Searching among crystals of three elements for a chosen effective electron mass

Using the unnamed code with PBEsol, we calculate the effective electron mass of 9 crystals of three elements one at a time, until one reaches 0.320 mₑ within 0.040 mₑ. The following table gives the band gap for each candidate, as obtained in earlier calculations.

```
candidate     structure  band gap (eV)
CuAg3Br4          P-43m          0.475
TiCoSb     half-Heusler          1.108
GaAgO2             R-3m          0.643
TiSiS4         I4_1/amd          0.826
K4BrCl3            R-3m          4.546
Ga4In3P7            R3m          0.757
Al6SbAs5           P3m1          0.477
GaInN2               Cm          0.457
Zr4HfO10           R-3m          3.354
```

Among crystals of three elements, a larger band gap has mostly gone together with a larger effective electron mass in earlier results. This helps us decide which candidate to try next.

We start the search with Zr4HfO10 and obtain 0.819 mₑ. Since the value is too high, the next candidate should have a smaller band gap. We take TiCoSb, with 1.108 eV, which gives 2.068 mₑ. This result for TiCoSb lies further from the target, which the rule of thumb did not predict. So the band gap is only part of the picture, and we carry on. We are above the target, and a crystal with a smaller band gap comes next: GaInN2, at 0.457 eV. Its result is 0.065 mₑ. From a linear estimate based on the last two runs, the target should lie at a band gap near 0.540 eV. The closest candidate left is Al6SbAs5, with 0.477 eV. Its result is 0.317 mₑ. With this, the target of 0.320 mₑ is met, and the search among the crystals ends.